Which share of Ta replaced by Sb gives Ta2O5 (Pmmn) a distance to the site's neighbours of 1.9878 Å? A deviation of up to 0.0007 Å is accepted. The distance to the site's neighbours is calculated with r2SCAN+rVV10 in the unnamed code. Calculations can be done for 0, 6.25, 12.5 and 25 % and for no other setting.

The first run, at 6.25 %, gives 1.9746 Å. The value is too low. One run cannot tell the direction. We try 0 % next and get 1.9881 Å.

The target is 1.9878 Å, and this result lies within the tolerance. We stop here. An interpolation between runs puts exactly 1.9878 Å at about 0.14 %.